The task is to find a pressure for SrPd2As2 (I4/mmm). At that pressure, the lattice parameter c should be 10.2533 Å, within 0.0080 Å. Calculations with PET-MAD-S 1.6 in UPET answer this. The settings at which a calculation may be performed are restricted to 0, 2, 4 and 8 GPa.

The search begins at 8 GPa. There the value is 10.1285 Å.

So far the result was too low. It is known that pressure usually shortens the lattice parameters. That pointed to 2 GPa as the next setting. The run gave 10.2515 Å. The target is 10.2533 Å, and this is within the tolerance. We stop here.